Let me now determine at which pressure the minimum direct gap of YGaIn2N4 (Pm) equals 1.077 eV to within 0.007 eV. I calculate it with r2SCAN, running VASP. I can only run the calculation at 0, 1.5, 3 and 6 GPa, so I will restrict the search to these settings.

To start, I take 3 GPa and get 1.148 eV. Too high, then. I do not yet know which way to move, so I try 1.5 GPa, which gives 1.112 eV. The linear estimate from the last two runs is about 0.0 GPa. The nearest setting I can use is 0 GPa, and there I obtain 1.076 eV. That meets the target 1.077 eV within the tolerance, and I stop.